This section looks for an effective electron mass of 0.452 mₑ, to within 0.010 mₑ, among 11 crystals that contain zinc. The effective electron mass of each candidate is computed separately with PBEsol in VASP. The geometries were taken from an earlier relaxation with PBE. For each candidate, the minimum direct gap from earlier calculations is given in the table.

| candidate | structure | minimum direct gap (eV) |
|---|---|---|
| Zn3Te2S | I-4m2 | 0.89 |
| MgZn3CdS5 | R3m | 1.45 |
| CdZnS2 | P3m1 | 1.18 |
| MgZr4ZnO10 | Amm2 | 4.35 |
| ZnCdGe2O6 | R3 | 1.74 |
| MgZn7O8 | Pm | 0.86 |
| MgZn3O4 | P-43m | 1.18 |
| Zn2SiGeN4 | Pc | 2.41 |
| Zn3Sb2O8 | C2/c | 1.31 |
| ZnCdP4 | F222 | 1.52 |
| HfZn2SnN4 | Pc | 1.15 |

Since earlier results for crystals that contain zinc mostly pair a larger minimum direct gap with a larger effective electron mass, the candidates are chosen accordingly. The first candidate is CdZnS2, with an effective electron mass of 0.133 mₑ. The value is too low, so we turn to ZnCdGe2O6, whose minimum direct gap is larger at 1.74 eV. Its result is 0.189 mₑ. Being below the target, this calls for a larger minimum direct gap. Zn2SiGeN4, at 2.41 eV, gives 0.243 mₑ. Below the target, the search moves to a larger minimum direct gap and takes MgZr4ZnO10 (4.35 eV). This gives 1.754 mₑ. For the target of 0.452 mₑ, the computed values and the search rule place the required minimum direct gap between 2.41 eV and 4.35 eV. No remaining candidate has minimum direct gap in this range, so the search was stopped after four runs. The nearest value obtained was 0.243 mₑ, for Zn2SiGeN4.